# Finding the pressure that gives SiC (wurtzite) the wanted density

Goal: find the pressure at which the density of SiC (wurtzite) is 3.49 g/cm³, give or take 0.01 g/cm³. The calculations are done with PBEsol in ABINIT. Runs can only be done at the following settings: 0, 5, 10 and 20 GPa.

The first run, at 0 GPa, gives 3.23 g/cm³. Running 10 GPa next gives 3.36 g/cm³. The choice of side comes from the fact that pressure raises the density, and the value before it was too low.

A straight line through the last two runs reaches the target at about 20.0 GPa. The nearest available setting is 20 GPa, which gives 3.49 g/cm³. That lands within the tolerance, so we are done after three runs.